Among 15 crystals of two elements, which one has a refractive index of 2.28, within 0.04? PBEsol calculations in VASP are run for one candidate at a time. The minimum direct gap of each candidate is known from earlier calculations. The table lists them.

```
candidate     structure  minimum direct gap (eV)
KF            rock salt                     6.13
ZrO2             rutile                     3.59
MgH2               Pbcn                     3.52
MgO2               Pa-3                     4.00
LiO            P6_3/mmc                     2.12
SiO2              P2_13                     5.67
TlCl               Cmcm                     2.14
CsCl           P6_3/mmc                     4.57
CeO2             rutile                     2.20
SiSe2            P3_121                     1.60
Rb2Se      antifluorite                     2.17
Sc2O3            P6/mmm                     1.74
MgSe          rock salt                     2.51
Ga2O3               R-3                     2.89
SbO2               C2/c                     2.28
```

For crystals of two elements, earlier results indicate that the refractive index is mostly lower where the minimum direct gap is larger. The search uses this to decide which candidate to try. Run 1 is Ga2O3. Its refractive index comes out as 2.05. That is too low. So the next candidate has a smaller minimum direct gap: TlCl, with 2.14 eV. It gives 2.31. This crystal meets the target. Done.